**Search over biaxial strain in the (0001) plane for a target maximum zone-centre phonon frequency without LO shift of W4TeSe7 (P3m1)**

For W4TeSe7 (P3m1), the biaxial strain in the (0001) plane is sought at which the maximum zone-centre phonon frequency without LO shift equals 314 cm⁻¹ to within 1 cm⁻¹. The runs were made in UPET with PET-MAD-S 1.6+D3(BJ). Calculations can be carried out only at the following settings: -3.6, -2.4, -1.2 and 0 %.

A first run was made at 0 %, giving 311 cm⁻¹.

Since the first run, at an extreme setting, gave a value that was too low, the settings on one side only are left. The next run is made with -1.2 %, giving 315 cm⁻¹.

The value is accepted, since it falls within the tolerance of the target. The search ends after two runs.